The search looks for the share of Zn replaced by Mg that brings the density of Zn4CdO5 (Cm) to 5.157 g/cm³ within 0.100 g/cm³, using PBE calculations in VASP 6.6.1. Runs are possible only at 0, 25, 50, 75 and 100 %.

Run 1 at 75 %: 4.207 g/cm³. The result lies below the target, and a single run gives no direction. The run at 100 % gives 3.691 g/cm³. Drawing a straight line through the last two runs puts the target at about 29 %. The run at 25 %, nearest to it, gives 5.216 g/cm³. The result lies within the tolerance of the target, and the search stops after three runs.